**On the pressure required for a given mean nearest-neighbour distance in MgO (rock salt)**

This page records a search for the pressure that brings the mean nearest-neighbour distance of MgO (rock salt) to 2.092 Å (tolerance 0.001 Å), using PBEsol as implemented in SIESTA 5.4.2. The available settings are limited to 0, 1.5, 3 and 6 GPa.

A first calculation at 0 GPa gives a value of 2.117 Å.

So far the value is too high. It is known that pressure usually brings the atoms closer together. The search therefore continues with 3 GPa, and the result is 2.104 Å.

From a linear estimate based on the last two runs, about 5.8 GPa is expected to give the target. The calculation is therefore run at 6 GPa and returns 2.092 Å.

This value meets the target within the tolerance, and the search is therefore complete.